The task is to find which of 12 crystals with the fluorite structure has a density of 7.754 g/cm³, within 0.200 g/cm³. The density is calculated for one candidate at a time, with PBE in VASP.

The mean atomic mass is known for all candidates. The table lists it.

| candidate | mean atomic mass (u) |
|---|---|
| PtTe2 | 150.1 |
| PbS2 | 90.4 |
| CuOs2 | 148.0 |
| TaGa2 | 106.8 |
| CsAs2 | 94.3 |
| AgO2 | 46.6 |
| CuI2 | 105.8 |
| MoBi2 | 171.3 |
| HfC2 | 67.5 |
| IrSe2 | 116.7 |
| TaRu2 | 127.7 |
| HfBr2 | 112.8 |

For crystals with the fluorite structure, earlier results link mean atomic mass and density. A higher value of one mostly comes with a higher value of the other. The choice of candidates follows this. PbS2 is calculated first. It gives 5.765 g/cm³. This is below the target. The next crystal is HfBr2, whose mean atomic mass of 112.8 u is higher. It gives 7.700 g/cm³. This is within the tolerance. This crystal is the one sought.